### Searching crystals that contain palladium for a target maximum zone-centre phonon frequency without LO shift

Question: which of 15 crystals that contain palladium has a maximum zone-centre phonon frequency without LO shift of 358 cm⁻¹, within 4 cm⁻¹? The maximum zone-centre phonon frequency without LO shift is calculated one candidate at a time with r2SCAN in VASP.

Earlier calculations give the mean nearest-neighbour distance of each candidate:

| candidate | mean nearest-neighbour distance (Å) |
|---|---|
| YPdBi (half-Heusler) | 2.8973 |
| FePd (CsCl type) | 2.6328 |
| NiPd (CsCl type) | 2.5635 |
| Hf2Pd (I4/mmm) | 2.8692 |
| SrPd2As2 (I4/mmm) | 2.7158 |
| PdSi2 (fluorite) | 2.4987 |
| NiCuPdSn (Pmmm) | 2.6679 |
| CaPd2 (cubic Laves) | 2.8716 |
| CaPd2As2 (I4/mmm) | 2.6505 |
| YPdGe (half-Heusler) | 2.7687 |
| AuPd3 (Cu3Au type) | 2.8046 |
| Pd3Se2 (R32) | 2.5444 |
| NiPd2Sn (P4/mmm) | 2.7667 |
| YbPd2Pb2 (I4/mmm) | 2.8634 |
| Al3Pd5 (Cmmm) | 2.5927 |

The choice of candidates follows a trend seen earlier for crystals that contain palladium. Those with a larger mean nearest-neighbour distance mostly have a lower maximum zone-centre phonon frequency without LO shift. The search starts at CaPd2, which gives a maximum zone-centre phonon frequency without LO shift of 250 cm⁻¹. The result is too low. Moving to a smaller mean nearest-neighbour distance, Al3Pd5 at 2.5927 Å gives 359 cm⁻¹. The result is close enough to 358 cm⁻¹, and the search ends with this crystal.